### Adjusting strain along [110] under uniaxial stress to reach a target uniaxial stress in ReTeS (F-43m)

At which strain along [110] under uniaxial stress does ReTeS (F-43m) have a uniaxial stress of -4.00 GPa, to within 0.30 GPa? Calculations with PBEsol in the unnamed code are used to answer this. We can run the calculations at -3, -1.5, +1.5 and +3 %, and at no other settings.

The search begins at +3 %, which gives 3.01 GPa. Our value at this stage is too high, and more stretching needs more tensile stress. The next setting is therefore +1.5 %, with a result of 1.60 GPa.

A straight line through the last two runs reaches the target at about -4.5 %. The nearest available setting is -3 %, which gives -3.98 GPa. That is close enough to -4.00 GPa, and the search stops after three runs.